Searching crystals of space group P6/mmm for a target density

The search covers 13 crystals of space group P6/mmm. The goal is a density of 1.65 g/cm³, within 0.30 g/cm³. One by one, candidates get an r2SCAN calculation in VASP. The table below gives the mean atomic mass of each candidate, which is known in advance.

```
candidate,mean atomic mass (u)
NaHg2,141.4
Sb,121.8
Zr2B,64.4
La,138.9
AgB2,43.2
Mg,24.3
SnP2,60.2
Rb,85.5
Li,6.9
NbB2,38.2
Cr,52.0
Bi,209.0
GaGe2,71.7
```

The choice follows a trend seen in earlier results for crystals of space group P6/mmm. In these crystals, the density mostly rises with the mean atomic mass. A higher mean atomic mass usually means a higher density.

The search begins with GaGe2. The calculation gives 5.50 g/cm³.

To bring the value down, we need a lower mean atomic mass. Li has 6.9 u and gives 0.56 g/cm³.

Draw a straight line through the last two points. It reaches the target at a mean atomic mass of roughly 21.2 u. Mg, at 24.3 u, is the closest match left. It gives 1.63 g/cm³.

That is close enough to 1.65 g/cm³. The search among the crystals ends here.